**Searching crystals of space group I-42m for a wanted density of states near the Fermi level**

Here it is shown how one of 11 crystals of space group I-42m can be found with a density of states near the Fermi level within 0.01 states/eV per atom of 0.39 states/eV per atom. Each calculation is made with r2SCAN in VASP and covers a single candidate.

Before the search is started, the known values of volume per atom for the candidates are listed, taken from earlier calculations.

```
candidate	volume per atom (Å³)
Cu3AsSe4	21.41
CoCu2GeSe4	21.33
Cu2HgPbS4	22.21
In2CdGeBi4	36.69
Ga4SbPN2	17.16
VAu3O4	15.45
Cu2GeO4	11.61
SrCaNb2O6	12.76
Cu2SnO4	12.32
CaRu2PbO6	11.96
ZnBePb2As4	25.07
```

From earlier results it is known that, for crystals of space group I-42m, the density of states near the Fermi level is mostly lower when the volume per atom is larger. This rule, which is limited to crystals of space group I-42m, is followed here.

1. A value of 0.32 states/eV per atom is obtained for Cu2SnO4, the first candidate.
2. The value is too low. The next candidate is therefore Cu2GeO4, whose volume per atom of 11.61 Å³ is smaller, and 0.39 states/eV per atom is found for it.

This crystal is therefore the one that was looked for, and the search is complete.